Among 11 crystals that contain tungsten, one is sought whose shear modulus lies within 3.00 GPa of 76.58 GPa. The shear modulus is obtained candidate by candidate from PET-OMAD-S calculations in UPET.

Values of the volume per atom from earlier calculations are given for each candidate in the table below.

```json
[
  {"candidate": "TaWO4", "structure": "Cmmm", "volume per atom (Å³)": 11.32},
  {"candidate": "WMoC", "structure": "I-4m2", "volume per atom (Å³)": 12.25},
  {"candidate": "TaVWC3", "structure": "P3m1", "volume per atom (Å³)": 10.01},
  {"candidate": "Nb6WP5C2", "structure": "P3m1", "volume per atom (Å³)": 14.06},
  {"candidate": "Nb2W2Si3Ge", "structure": "Pmm2", "volume per atom (Å³)": 15.41},
  {"candidate": "Mg6WSeO12", "structure": "R-3", "volume per atom (Å³)": 10.55},
  {"candidate": "Ta2WC3", "structure": "C2/m", "volume per atom (Å³)": 10.71},
  {"candidate": "ZrTa4WC6", "structure": "P3m1", "volume per atom (Å³)": 11.07},
  {"candidate": "NbW3", "structure": "P2/m", "volume per atom (Å³)": 16.10},
  {"candidate": "TaVWC2", "structure": "R3m", "volume per atom (Å³)": 11.27},
  {"candidate": "Ta2PtW", "structure": "P4/mmm", "volume per atom (Å³)": 16.42}
]
```

The choice is guided by earlier results for crystals that contain tungsten, in which a larger volume per atom is mostly accompanied by a lower shear modulus.

The first candidate is WMoC, with a shear modulus of 136.54 GPa.

The value lies above the target, so NbW3, whose volume per atom of 16.10 Å³ is larger, is calculated next, giving 97.63 GPa.

With the result above the target, Ta2PtW follows, having a volume per atom of 16.42 Å³, which is larger. Its result is 75.32 GPa.

With the target of 76.58 GPa met within the tolerance, the search ends here, after three runs, with this crystal.